At which strain along [001] under uniaxial stress does the uniaxial stress of CaV2O6 (C2/m) come to 0.55 GPa, to within 0.05 GPa? We answer this question with PBEsol calculations in GPAW. The admissible settings for a run are -1, -0.5, +0.5 and +1 %. No other values can be treated.

A first calculation at +0.5 % gives a value of 0.27 GPa.

As the value found so far is too low and more stretching needs more tensile stress, the search continues with +1 %. The result at this setting is 0.53 GPa.

This agrees with the target within the tolerance, and the search concludes.